The question is which of 12 crystals that contain barium has a shear modulus of 77 GPa, to within 2 GPa. To answer it, we calculate the shear modulus candidate by candidate, using MACE-MPA-0 in MACE.

Here is the formation energy for each candidate, as found in earlier calculations:

```
candidate     structure  formation energy (eV/atom)
Ba3SnO            Pm-3m                      -1.448
BaLi4N2        I4_1/amd                      -0.403
Ba3ZrSn2O9         Cmmm                      -2.685
BaSrTiNbO6         Pmmm                      -3.091
Ba3GeSnB6O16         P1                      -2.601
BaMg2Bi2          P-3m1                      -0.614
BaSrHfNbO6         Pmmm                      -3.194
BaAlGaTe4          I222                      -0.869
Ba3PbO            Pm-3m                      -1.404
BaCaRu2O6         Fm-3m                      -1.819
BaSrNb2O6         Fm-3m                      -2.909
BaSrCuO3           Pmmn                      -2.137
```

Here is a helpful pattern from earlier results: among crystals that contain barium, the shear modulus mostly falls as the formation energy rises. So we let the formation energy guide our choice.

First we calculate Ba3PbO and get a shear modulus of 20 GPa.

That is too low, so next we try a crystal with a lower formation energy: BaSrHfNbO6, whose formation energy is -3.194 eV/atom. It gives 78 GPa.

That is the crystal we wanted. The search ends here.